### Band gap of Ge2SiN4 (P2_1/m) as a function of biaxial strain in the (001) plane

Question: at which biaxial strain in the (001) plane does the band gap of Ge2SiN4 (P2_1/m) reach 3.10 eV, within 0.02 eV? We answer this with PBEsol calculations in GPAW. Before these calculations, all structures had been relaxed with LDA. The list of possible settings is fixed: 0, +0.8, +1.6 and +2.4 %. Runs at other settings are not possible.

The search begins at +0.8 %, with a result of 3.00 eV. The value is below the target. To find the direction, a second run is made at 0 %. The result is 3.11 eV. The result falls within the tolerance. The search is done, with two runs in total. For exactly 3.10 eV, interpolation gives a setting of about +0.073 %.